The density of LaCoO3 (Imma) depends on the biaxial strain in the (010) plane. We look for the setting that gives 7.438 g/cm³, within 0.010 g/cm³. Each run uses PBEsol in GPAW 26.7.0. The runs exist for -4.5, -3, -1.5 and 0 %, and for no other settings.

The search starts at -1.5 %, with a result of 7.534 g/cm³.

Physics points the way here: stretching a crystal usually lowers its density. With the value too high, we pick 0 %. The result is 7.437 g/cm³. This is close enough. We end the search here.